**Locating a required maximum zone-centre phonon frequency without LO shift among crystals that contain hafnium**

The question is which of 16 crystals that contain hafnium has a maximum zone-centre phonon frequency without LO shift of 641 cm⁻¹, within 20 cm⁻¹. The maximum zone-centre phonon frequency without LO shift is calculated for one candidate at a time with PET-OMat-S in UPET.

For each candidate, the bulk modulus has already been calculated. The values are as follows.

```
candidate    structure  bulk modulus (GPa)
Hf2Ti2NbN5         R3m              266.44
HfTaNb2N4         Pmm2              314.78
ZrHfVN3           P3m1              232.55
HfVGe2            R-3m              130.65
Hf2CoPd3Si4      P-4m2              165.85
Hf3NbSi8          C222              142.87
HfTiTa2Si8          P2              158.53
HfCrN2            P3m1              130.92
HfCrGa4           Pmmm               79.17
ErZrHf2           Pmm2               81.68
HfMn6Ga6        P6/mmm              108.89
Hf2PtWSi4           Pm              159.21
HfTa3Si2          Fmm2              187.11
HfN          NiAs type              238.84
HfTiNbRuN4        P2/m              266.97
ZrHf2TaN4         Cmmm              270.95
```

For crystals that contain hafnium, the maximum zone-centre phonon frequency without LO shift is mostly higher where the bulk modulus is higher, according to earlier results. This relation informs the selection. The search starts with Hf2CoPd3Si4, for which the calculation gives 538 cm⁻¹. Because the result lies below the target, the choice falls on a crystal with a higher bulk modulus, namely ZrHfVN3 (232.55 GPa). The calculated value is 535 cm⁻¹. Contrary to the rule of thumb, the calculation for ZrHfVN3 moved the result away from the target. The bulk modulus is thus not all that matters, and further candidates are examined. To bring the result up, a candidate with a higher bulk modulus is needed. The next calculation is for ZrHf2TaN4, with a bulk modulus of 270.95 GPa, and gives 520 cm⁻¹. The value for ZrHf2TaN4 lies further from the target than before, although the rule of thumb suggested otherwise. Factors other than the bulk modulus therefore play a role. The search is continued. Because the result lies below the target, the choice falls on a crystal with a higher bulk modulus, namely HfTaNb2N4 (314.78 GPa). The calculated value is 647 cm⁻¹. This satisfies the tolerance, so the crystal is the one sought. The search required four runs in total.